Here we have 14 crystals of four elements, and we look for one with a minimum direct gap of 1.057 eV, within 0.200 eV. The minimum direct gap is calculated for one candidate at a time with PBE0 in VASP. Keep in mind that the structures were first relaxed with PBEsol, and only then were the values calculated with another method.

For every candidate, the mean atomic mass is known in advance:

```
candidate   structure  mean atomic mass (u)
YSc2GaN4         Pmmm                 38.07
AlGaAg2O4       P-3m1                 47.06
NbSn2SbO6        Amm2                 54.81
Ti2AlTlS6        Pmm2                 51.95
ScAl2InO6       P-3m1                 30.97
Ga3SbAsP         P3m1                 72.80
BeCdTeSe         P3m1                 82.00
Cs2AgBiCl6      Fm-3m                 79.54
Na2TaNbO6       Fm-3m                 41.58
CaTi2PbO6       I-42m                 43.90
SrZrPd2Bi2        R3m                134.94
ScAl4GaN6          Cm                 25.55
MgCdSeS          P3m1                 61.94
ZrTiZn2O6          R3                 36.58
```

Here is a helpful pattern from earlier results: among crystals of four elements, the minimum direct gap mostly falls as the mean atomic mass rises. So we let the mean atomic mass guide our choice. We begin with MgCdSeS, and the result is 3.135 eV. To bring the value down, we go to a crystal with a higher mean atomic mass: BeCdTeSe, at 82.00 u. This gives 2.897 eV. Too high. So we look for a higher mean atomic mass and choose SrZrPd2Bi2, at 134.94 u. Its result is 1.127 eV. So this is the crystal we were looking for, and the search stops here after three runs.